Our task is to find the pressure at which Bi (P4/nmm) has a volume per atom of 32.453 Å³, within 0.090 Å³. Calculations with PBEsol, run in CP2K, will answer it. The choice is restricted to 0, 0.5, 1, 1.5 and 2 GPa, since these are the only settings at which a run can be made.

We begin at 0 GPa and obtain 34.383 Å³. So far the value is too high. Physics gives a clear hint here: pressure lowers the volume per atom. Following that hint, we move to 1 GPa and obtain 33.549 Å³. Drawing a straight line through the last two results, we expect the target at roughly 2.31 GPa. We run at 2 GPa, the closest available setting, and obtain 32.515 Å³. We have our answer: 2 GPa, giving 32.515 Å³. It took three runs to get there.